Picking one of the crystals of two elements by its transverse speed of sound

Which of 10 crystals of two elements has a transverse speed of sound of 4.25 km/s, within 0.10 km/s? We calculate the transverse speed of sound with vdW-DF-C09 in SIESTA 5.4.2, one candidate at a time.

For each candidate we already know the mean atomic mass. The table lists it.

\begin{tabular}{lrr}
\hline
candidate & structure & mean atomic mass (u) \\
\hline
AgAu & P4/mmm & 152.42 \\
SiGe & zinc blende & 50.36 \\
AlP & wurtzite & 28.98 \\
LaAg & CsCl type & 123.39 \\
IrO2 & Pa-3 & 74.74 \\
WS3 & ReO3 type & 70.00 \\
LaAu & CsCl type & 167.94 \\
TiO2 & Pa-3 & 26.62 \\
Li2Se & antifluorite & 30.95 \\
WO3 & Cmcm & 57.96 \\
\hline
\end{tabular}

Earlier results for crystals of two elements show that those with a higher mean atomic mass mostly have a lower transverse speed of sound. We use this to guide the choice.

1. We start with LaAu. The result is 1.25 km/s.
2. Too low. The next candidate should have a lower mean atomic mass. We choose SiGe, whose mean atomic mass is 50.36 u, and get 3.82 km/s.
3. Using a straight line through the last two results, we aim for a mean atomic mass near 30.69 u. The best match left is Li2Se, at 30.95 u. It gives 2.99 km/s.
4. This is further from the target than before, even though Li2Se was chosen by the rule of thumb. Clearly the mean atomic mass is not the only thing that matters. We keep going. We are below the target. So we look for a lower mean atomic mass. TiO2, at 26.62 u, gives 4.88 km/s.
5. This is too high, so we go to a crystal with a higher mean atomic mass. That is AlP, with 28.98 u. Its result is 4.31 km/s.

So the search ends here, after five runs. This is the crystal we wanted.